### Finding the biaxial strain in the (001) plane that sets the minimum direct gap of HBr (Cmc2_1)

The task is to find the biaxial strain in the (001) plane at which HBr (Cmc2_1) has a minimum direct gap of 4.28 eV, within 0.01 eV. Each trial is an LDA calculation in ABINIT. All geometries were taken from earlier relaxations with r2SCAN+D3(BJ). Only the settings -2.4, -1.2, 0, +1.2 and +2.4 % can be computed. Intermediate values are not available.

At 0 % the calculation gives 4.24 eV. We are below the target, but with only one point we cannot say which way to move. A run at +1.2 % gives 4.27 eV. That result is close enough to the target of 4.28 eV, and the search ends after two runs.